The task was to find the pressure at which the band gap of YNbO4 (Cmmm) reached 2.877 eV, within 0.007 eV. This was determined with r2SCAN calculations in GPAW 26.7.0. No runs could be made outside the settings 0, 3, 6 and 12 GPa.

Run one was done at 3 GPa and gave 2.771 eV. Too low. A further run at 6 GPa was made to establish the direction and returned 2.805 eV. By linear estimate from the two latest runs, the target lay near 12.4 GPa. The next run used 12 GPa and gave 2.875 eV. The result met the target of 2.877 eV within the tolerance, so no further runs were made.